We are looking for a crystal among 16 crystals that contain aluminium whose maximum zone-centre phonon frequency without LO shift is 250 cm⁻¹, to within 20 cm⁻¹. Each candidate is calculated with RPBE in SIESTA, one after the other.

For each candidate we already know the mean atomic mass, as shown below.

```
candidate     structure  mean atomic mass (u)
BaAl4            I4/mmm                  49.1
AlBP2              P3m1                  24.9
Al3As2P            Imm2                  43.6
Al3SbAs2           P3m1                  58.8
Al3Sb2P           I-4m2                  59.2
Al2Re         CdI2 type                  80.1
AlInBi2             R3m                 139.9
AlN           rock salt                  20.5
MgAlHC           P4/mmm                  16.1
SrAl4            I4/mmm                  39.1
TaAl2            P6/mmm                  78.3
AlInAs2             R3m                  72.9
AlN            wurtzite                  20.5
Al2Ni              Immm                  37.6
Al2Pt      antifluorite                  83.0
Al2SbAs           P-4m2                  62.7
```

Within crystals that contain aluminium, earlier results link a higher mean atomic mass to a lower maximum zone-centre phonon frequency without LO shift in most cases. This relation shapes the choice of candidates.

We started with Al2Re, which gives 382 cm⁻¹.

Since the value is too high, we picked Al2Pt, which has a higher mean atomic mass of 83.0 u. The result is 281 cm⁻¹.

The target lies lower, so we went to a crystal with a higher mean atomic mass: AlInBi2, at 139.9 u, which gives 262 cm⁻¹.

The target is reached by AlInBi2, at 262 cm⁻¹. In total the search took three runs.